Our target is a lattice parameter b of 6.247 Å for HfSn3O8 (Pmmm), within 0.030 Å. We vary the share of Sn replaced by Si and calculate each setting with PBEsol in GPAW. We restrict the search to 0, 33.3, 66.7 and 100 %, since the setup allows runs at these settings only.

At 66.7 %, the first calculation yields 6.324 Å. Since the value is too high and one point gives no direction, we make a second run at 100 %. It yields 6.240 Å. This falls within the tolerance, which completes the search in two runs. An interpolation between the runs puts the exact value of 6.247 Å at about 97.2 %.